This section describes a search among 9 crystals that contain zinc for a formation energy of -2.1553 eV/atom, allowing 0.0200 eV/atom. Candidates are calculated one at a time with LDA in SIESTA 5.4.2.

As a starting point, earlier calculations supply the mean nearest-neighbour distance of each candidate, summarised below.

| candidate | structure | mean nearest-neighbour distance (Å) |
|---|---|---|
| MgZn2S3 | P3m1 | 2.331 |
| MgZn7Si4 | P-43m | 2.496 |
| ZnCd3S4 | P-43m | 2.374 |
| ZnSe | zinc blende | 2.435 |
| Zn3Cu2Cl2O4 | I4/mmm | 2.100 |
| Zn3HgPbS5 | R3m | 2.397 |
| SrZn2As2 | P-3m1 | 2.624 |
| Mg2Zn4Ga3InO12 | Pm | 1.938 |
| ZnCd4Te2S3 | I4mm | 2.578 |

The search is guided by a trend seen in earlier results for crystals that contain zinc, namely that those with a larger mean nearest-neighbour distance mostly also have a higher formation energy.

Our first calculation is for Zn3Cu2Cl2O4, and the result is -0.9936 eV/atom. The result lies above the target, and we therefore turn to a crystal with a smaller mean nearest-neighbour distance: Mg2Zn4Ga3InO12, whose mean nearest-neighbour distance is 1.938 Å. It gives -2.1663 eV/atom. This is close enough to the target of -2.1553 eV/atom, so this is the crystal we set out to find.